Which of 11 crystals of space group Cm that contain carbon had a formation energy of 0.7678 eV/atom, within 0.0400 eV/atom? To find out, we calculated the formation energy of one candidate at a time, using PBE in CP2K 2026.2. Earlier calculations had given us the volume per atom for each candidate. The table below lists them.

```
candidate,volume per atom (Å³)
Zr2Hf4CS5,16.881
VW3CN3,11.119
Si3SnPbC3,16.205
Si11C,18.478
Si2Ge2SnC,19.451
TaW3CN3,12.356
NbW3CN3,12.424
Si4Ge2SnC,20.097
Si6GeC5,11.845
Bi2TeC,25.834
HfSi2Ge2C,18.204
```

Our choice was guided by earlier results for crystals of space group Cm that contain carbon. In those, a larger volume per atom had mostly come with a higher formation energy.

The first candidate was Si4Ge2SnC, and its formation energy came out as 0.2996 eV/atom. The result was below the target. We therefore picked Bi2TeC, with a larger volume per atom of 25.834 Å³, and got 0.7498 eV/atom. Since this matched the target of 0.7678 eV/atom closely enough, we had found the crystal we wanted.